Which of 10 crystals that contain caesium has a band gap of 2.72 eV, within 0.20 eV? We calculate the band gap for one candidate at a time, with PBE0@PBE in GPAW. The crystal structures come from an earlier relaxation with PBEsol. For all candidates the mean atomic mass is known in advance. Here it is:

| candidate | structure | mean atomic mass (u) |
|---|---|---|
| Cs6ZnSnS6 | Cm | 84 |
| Cs3I2Br | C2/m | 122 |
| CsNa3F4 | Pm-3m | 35 |
| CsAu | CsCl type | 165 |
| Cs2S3 | Cmc2_1 | 72 |
| Cs3AlF6 | Fm-3m | 54 |
| Cs2Cd2Br3F3 | R-3m | 79 |
| Cs2CdPbBr3Cl3 | R3m | 93 |
| CsPbI3 | Amm2 | 144 |
| CsRbSnF6 | P3m1 | 50 |

For crystals that contain caesium, earlier results link the two properties: when the mean atomic mass is higher, the band gap is mostly smaller. We choose candidates with this in mind.

Cs3I2Br goes first. It gives 5.71 eV.

This is too high. So we pick a crystal with a higher mean atomic mass: CsAu, with 165 u. It gives 1.65 eV.

The last two results give a linear estimate: a mean atomic mass of about 154 u. We take CsPbI3, at 144 u, as the nearest remaining candidate. It gives 2.59 eV.

This crystal fits the target of 2.72 eV. We end the search here.